Calculations with PBE in GPAW 26.7.0, one candidate at a time, are used to find which of 11 crystals of space group R-3 has a band gap of 5.207 eV, within 0.200 eV. Before these calculations, the structures were relaxed with a different method, PBEsol.

To guide the search, we use the mean atomic mass of each candidate, which is already available:

| candidate | mean atomic mass (u) |
|---|---|
| ZnSiO3 | 28.29 |
| InCu6AuS4 | 68.44 |
| LiPF6 | 18.99 |
| Fe2S3O12 | 23.52 |
| AgAsS2 | 61.73 |
| NiMo6Te8 | 110.35 |
| Al2O3 | 20.39 |
| LiAsF6 | 24.48 |
| Ba2TaBiO6 | 76.06 |
| NbBiH2O6 | 39.99 |
| LiSbF6 | 30.34 |

Since earlier results for crystals of space group R-3 show the band gap mostly falling as the mean atomic mass rises, we choose candidates with this in mind.

1. For the first candidate, Ba2TaBiO6, we obtain a band gap of 2.473 eV.
2. The value falls short, which points to a crystal with a lower mean atomic mass. For NbBiH2O6 (mean atomic mass 39.99 u) the calculation yields 1.076 eV.
3. The value for NbBiH2O6 is further from the target than before. This shows that the mean atomic mass alone does not fix the result, and the search continues. We are below the target, so we move to LiPF6, with a lower mean atomic mass of 18.99 u. Its result is 7.738 eV.
4. The linear estimate from the last two results is a mean atomic mass of about 26.97 u. We take ZnSiO3, whose mean atomic mass of 28.29 u is nearest, and obtain 3.982 eV.
5. From a straight line through the last two results we estimate a mean atomic mass of 25.26 u. The nearest candidate left is LiAsF6, with 24.48 u, giving 5.187 eV.

We have found the crystal we were looking for, which ends the search.